Which pressure gives AlGaAu6F12 (R-3m) the wanted band gap

For AlGaAu6F12 (R-3m), the pressure giving a band gap of 1.137 eV within 0.030 eV is sought by calculation (HSE06@PBE, GPAW). Structures: relaxed with PBEsol before these calculations. Runs can be set up at 0, 5, 10 and 20 GPa. Intermediate settings are not possible.

Starting at 0 GPa, the result is 1.053 eV.

The starting setting was the end of the available range, and its value was too low. The search can move in one direction only. Next: 5 GPa, giving 1.209 eV.

Between 0 GPa and 5 GPa there is no further setting, and the target 1.137 eV lies between their results without either being within tolerance. Nearest result: 1.209 eV, from 5 GPa. Estimated crossing by straight line: about 2.7 GPa.